We search for the biaxial strain in the (0001) plane at which the strain normal to the plane of TiMo3CN3 (P3m1) reaches 0.352 % within 0.070 %, using PBEsol calculations in VASP. The available settings are limited to -1.6, -0.8, +0.8 and +1.6 %.

Our starting point is +1.6 %, with a result of -0.718 %.

So far the result is too low. From physics, a crystal that is stretched in a plane usually gets thinner across it. This points to -0.8 %, and the run gives 0.374 %.

This value is within the tolerance, which ends the search.

By interpolation, the value would equal 0.352 % at approximately -0.752 %.